Which pressure gives ScCu2 (I4/mmm) the volume per atom we want?

I want the volume per atom of ScCu2 (I4/mmm) to come to 14.6 Å³, within 0.1 Å³, and I search for the pressure that achieves this with PBEsol calculations in GPAW. You can choose among 0, 5, 10 and 15 GPa, since these are the settings at which runs can be done.

I begin with 10 GPa, which yields 13.6 Å³. The value so far is too low. Since pressure lowers the volume per atom, I know which side to search on, and I try 0 GPa next. It gives 14.6 Å³. The result lies within the tolerance, so I am done after two runs.